A volume per atom of 20.683 Å³, within 0.100 Å³, is targeted for Zn3CdSe2S2 (P3m1) by varying the pressure. All runs were made in UPET with PET-OMAD-S. The available settings are limited to 0, 2, 4, 6 and 8 GPa.

A first calculation was made at 0 GPa, giving 22.079 Å³.

The value so far is too high. Since pressure lowers the volume per atom, the next run uses 2 GPa, which gives 21.437 Å³.

The linear estimate based on the last two points is about 4.3 GPa. Since 4 GPa is the nearest setting that can be used, it was run next and yields 20.886 Å³.

The change was in the right direction but too small, so the next run was made further on, at 6 GPa. This gives 20.402 Å³.

Between the adjacent settings 4 GPa and 6 GPa, the result passes through the target of 20.683 Å³, but both values miss it by more than the tolerance. The best available setting is therefore 4 GPa, with 20.886 Å³. A linear estimate puts the crossing at about 4.8 GPa.